### Finding the strain along [001] under uniaxial stress at which Zn2GeSnO6 (C2/m) reaches a chosen uniaxial stress

We want to know the strain along [001] under uniaxial stress for which the uniaxial stress of Zn2GeSnO6 (C2/m) comes to -4.75 GPa within 0.50 GPa. Calculations with PBEsol, carried out in VASP, will tell us. The calculations in this exercise can only be run at the following settings: -2, -1, +1 and +2 %.

The first calculation, at -1 %, yields -2.39 GPa. Our current result is too high, and we know that more stretching needs more tensile stress. This tells us which side of the range to search, and the next run, with -2 %, gives -4.95 GPa. This lies within the tolerance of the target, so the search ends here. Interpolated between the runs, the setting for exactly -4.75 GPa comes out at around -1.92 %.